The volume per atom of In2NiSn (P3m1) is to be brought to 21.260 Å³, within 0.100 Å³, by varying the pressure. Each run is a PBE calculation in VASP. The accessible settings are limited to 0, 2, 4 and 8 GPa.

A first run at 0 GPa yields 22.864 Å³.

4 GPa is chosen next, because the value is too high and pressure lowers the volume per atom. It gives 21.223 Å³. With 21.223 Å³, the setting 4 GPa meets the target of 21.260 Å³.